Here the aim is to find, among 9 crystals of two elements, one with a Debye temperature of 101.62 K, within 9.00 K. The calculations use SevenNet-0 in SevenNet and cover one candidate at a time.

For each candidate, the volume per atom is already known from earlier calculations. The following table gives these values.

| candidate | volume per atom (Å³) |
|---|---|
| YAs (rock salt) | 24.95 |
| CoCu (NiAs type) | 11.43 |
| Ni3Cu (Cu3Au type) | 10.99 |
| Fe5Ni3 (C222) | 11.37 |
| CaCl2 (fluorite) | 25.67 |
| Sr3Bi4 (Fdd2) | 37.03 |
| ReW7 (C2/m) | 16.08 |
| ZrO2 (fluorite) | 11.38 |
| ThRh3 (Cu3Au type) | 17.74 |

Earlier work on crystals of two elements gives a rule. A larger volume per atom mostly means a lower Debye temperature. The search follows this rule.

The first candidate is ReW7. Its Debye temperature comes out as 183.09 K. This is too high. So the next candidate should have a larger volume per atom. It is ThRh3, with a volume per atom of 17.74 Å³. It gives 228.02 K. The result for ThRh3 moved away from the target. This goes against the rule of thumb. So the volume per atom is not all that counts. The search goes on. Since the value is too high, the next candidate has a larger volume per atom: CaCl2, with 25.67 Å³. Result: 237.25 K. This is further from the target than before, although the rule of thumb said otherwise. The case of CaCl2 shows that the volume per atom is not all that counts. The search goes on. Since the value is too high, Sr3Bi4 is chosen next for its larger volume per atom of 37.03 Å³. It yields 99.11 K. This is the crystal that was looked for. The search ends here.